Which of 9 crystals of space group C2/m that contain oxygen has a minimum direct gap of 2.4 eV, within 0.1 eV? To answer this, the candidates are calculated one at a time with PBE in GPAW. For each candidate, the formation energy is already known from earlier calculations. The following table gives these values.

```json
[
  {"candidate": "Pb6S5O", "formation energy (eV/atom)": -0.57},
  {"candidate": "Sc2CoIrO6", "formation energy (eV/atom)": -2.00},
  {"candidate": "Y2O3", "formation energy (eV/atom)": -3.55},
  {"candidate": "MgV2O6", "formation energy (eV/atom)": -2.41},
  {"candidate": "Mg4ZrSiO8", "formation energy (eV/atom)": -2.76},
  {"candidate": "V2ZnO6", "formation energy (eV/atom)": -2.08},
  {"candidate": "HfSnO4", "formation energy (eV/atom)": -2.52},
  {"candidate": "Sr2ZrSnO6", "formation energy (eV/atom)": -2.77},
  {"candidate": "Sr2MgB2O6", "formation energy (eV/atom)": -2.79}
]
```

Earlier results for crystals of space group C2/m that contain oxygen show that those with a higher formation energy mostly have a smaller minimum direct gap. This guides the choice.

The first calculation is for MgV2O6. Its minimum direct gap is 2.6 eV.

Since this is too high, V2ZnO6 is chosen next. Its formation energy, -2.08 eV/atom, is higher. It gives 2.4 eV.

That matches the target. No further crystal needs to be checked.